**Tuning the mean nearest-neighbour distance of Ta3NbRu4 (I4/mmm) by pressure**

The task is to locate the pressure at which Ta3NbRu4 (I4/mmm) reaches a mean nearest-neighbour distance of 2.6822 Å, with a tolerance of 0.0020 Å. Calculations were done with PBE in VASP. Runs are available only at 0, 4, 8, 12 and 16 GPa.

The first run, at 0 GPa, gives 2.7264 Å. So far the value is too high, and pressure usually brings the atoms closer together. On that basis 8 GPa is next. Outcome: 2.7022 Å.

From the last two points, a linear estimate places the target at about 14.6 GPa. The run at 16 GPa, the closest setting, returns 2.6809 Å. This lies within tolerance of the target of 2.6822 Å, and the search ends after three runs.

Each run discussed so far appears in the following table, listed in the order it was made.

\begin{tabular}{lr}
\hline
pressure (GPa) & mean nearest-neighbour distance (Å) \\
\hline
0 & 2.7264 \\
8 & 2.7022 \\
16 & 2.6809 \\
\hline
\end{tabular}